## A search among crystals of space group P-62c for a given maximum atomic spin moment

This search looks among 10 crystals of space group P-62c for one with a maximum atomic spin moment of 3.70 μB, within 0.30 μB. Candidates are calculated one by one with PBE+U in VASP 6.6.1.

For each candidate, earlier calculations provide the volume per atom. These values are given in the table.

| candidate | volume per atom (Å³) |
|---|---|
| BaBe2FeO4 | 12.5 |
| CsK2Cr2F9 | 17.5 |
| Sr3CaV2O9 | 14.0 |
| Gd3Si3Ge2 | 21.1 |
| CsK2Mn2F9 | 17.7 |
| Eu3Si3Ge2 | 25.2 |
| K3V2F9 | 16.4 |
| K3Fe2F9 | 16.0 |
| Gd3Ge4Sn | 23.6 |
| Sr3V2PbO9 | 15.0 |

For crystals of space group P-62c, earlier results link the volume per atom and the maximum atomic spin moment. A larger volume per atom mostly means a larger maximum atomic spin moment. The choice of candidates follows this rule.

The search begins with Gd3Ge4Sn. Its maximum atomic spin moment is 6.93 μB. Too high. A crystal with a smaller volume per atom is next. CsK2Mn2F9 has 17.7 Å³ and gives 3.96 μB. The result is close enough to the target of 3.70 μB. This crystal is the answer, found after two runs.